We used MACE with MACE-MPA-0 to work out which biaxial strain in the (001) plane gave SrZr2PbO6 (I-42m) a density of 6.538 g/cm³, allowing 0.030 g/cm³ either way. Only the settings -3, -1.5, 0, +1.5 and +3 % are admissible for the calculations.

Our first try was at -3 %, which came out at 6.823 g/cm³.

Since stretching a crystal usually lowers its density, and our value was too high, we went to -1.5 % next. It came out at 6.688 g/cm³.

A straight line through the last two runs reached the target at about +0.2 %. The nearest setting available was 0 %, and it gave 6.552 g/cm³.

This was close enough to 6.538 g/cm³, so no further runs were needed.

To keep track, we put all of those runs into one table, in the order we ran them.

| strain (%) | density (g/cm³) |
|---|---|
| -3 | 6.823 |
| -1.5 | 6.688 |
| 0 | 6.552 |